**A search over pressure for a given volume per atom in LuGaSn (Imma)**

The aim here is a volume per atom of 21.72 Å³ for LuGaSn (Imma), accurate to 0.10 Å³, and the setting to vary is the pressure. All runs use MACE-MPA-0 in MACE. It is worth stating the constraint explicitly: the only settings available for runs are 0, 1.5, 3 and 4.5 GPa.

At 1.5 GPa, the starting point, the result is 22.93 Å³. The value so far is too high. Since pressure lowers the volume per atom, the next setting should lie on the side this indicates, and so we take 3 GPa, which gives 22.28 Å³.

Treating the last two runs as lying on a straight line, the target falls at about 4.3 GPa. At 4.5 GPa, the nearest available setting, we find 21.70 Å³. The result is close enough to the target of 21.72 Å³, and no further runs are needed.